Among 8 crystals with the rock-salt structure, we want one with an electron mean free path at 300 K of 31.70 nm, give or take 1.00 nm. The calculations use r2SCAN in the unnamed plane-wave code and treat one candidate per run.

The table below lists the density of states at the Fermi level of every candidate, as known from earlier calculations.

```
candidate,DOS at the Fermi level (states/eV per atom)
YS,0.45
TiC,0.13
ZrC,0.13
TiN,0.41
YSe,0.50
ScSb,0.15
ScAs,0.11
ZrN,0.33
```

Among crystals with the rock-salt structure, a higher density of states at the Fermi level has mostly gone with a shorter electron mean free path at 300 K in earlier results, and the search uses this to choose the next candidate.

The first candidate is TiN, and its electron mean free path at 300 K comes out as 3.70 nm. The target lies above this result, so the search continues with ScAs, which has a lower density of states at the Fermi level of 0.11 states/eV per atom. It yields 31.24 nm. That settles it after two runs: this crystal is the one we were looking for.